The task is set for ZrSi2 (Cmcm). At which biaxial strain in the (001) plane does its strain normal to the plane come to 0.3 %, within 0.1 %? Calculations with PBEsol in ABINIT are used to answer this. Available settings: -1, -0.5, +0.5 and +1 %. No other settings can be run.

The starting point is +1 %. There, -0.6 % is found. The present value is too low. The side to search is set by a known relation: a crystal that is stretched in a plane usually gets thinner across it. Accordingly +0.5 % is used. It yields -0.3 %. The target is placed at about -0.50 % by a straight line through the last two runs. The run at -0.5 %, the nearest setting, gives 0.3 %. This lies within the tolerance of the target. The search is finished after three runs.